Let's find a crystal among 9 crystals of space group Fmmm whose Fermi velocity is 3.625 ×10⁵ m/s, within 0.200 ×10⁵ m/s. We run the unnamed code with PBEsol on one candidate at a time.

Each candidate's mean nearest-neighbour distance is already known from earlier calculations, and the table collects them:

```
candidate	mean nearest-neighbour distance (Å)
V2F	1.910
TiW2	2.711
TaMo2	2.702
AlW2	2.679
TaW2	2.726
WMo2	2.711
Ta2F	2.064
NbW2	2.724
Nb2F	2.075
```

To choose the next candidate, we lean on earlier results for crystals of space group Fmmm, which show that those with a larger mean nearest-neighbour distance mostly have a higher Fermi velocity. The first candidate is Nb2F, which gives 5.225 ×10⁵ m/s. The result exceeds the target, so a smaller mean nearest-neighbour distance is needed. V2F has 1.910 Å and gives 3.027 ×10⁵ m/s. This is below the target. The next crystal is Ta2F, whose mean nearest-neighbour distance of 2.064 Å is larger. It gives 5.056 ×10⁵ m/s. One thing to write down before we move on: this search finished without a hit. The rule we searched by and the numbers so far both point to a mean nearest-neighbour distance between 1.910 Å and 2.064 Å, yet none of the candidates left untried has one in that range. Of everything we ran, V2F came closest, at 3.027 ×10⁵ m/s.